At which pressure does the mean nearest-neighbour distance of Co4AsC2Cl (P-6m2) reach 2.055 Å, within 0.001 Å? Calculations with PBEsol in VASP can answer this. Runs were possible at a fixed set of settings only. These were 0, 2, 4 and 8 GPa.

The first run is at 0 GPa. It gives 2.078 Å. The current value is too high. Here the physics helps, since pressure usually brings the atoms closer together. The next setting is therefore 2 GPa. It gives 2.072 Å. Draw a straight line through the last two points. It reaches the target near 7.7 GPa. At 8 GPa, the nearest option, the result is 2.055 Å. That is within the tolerance, and the search ends.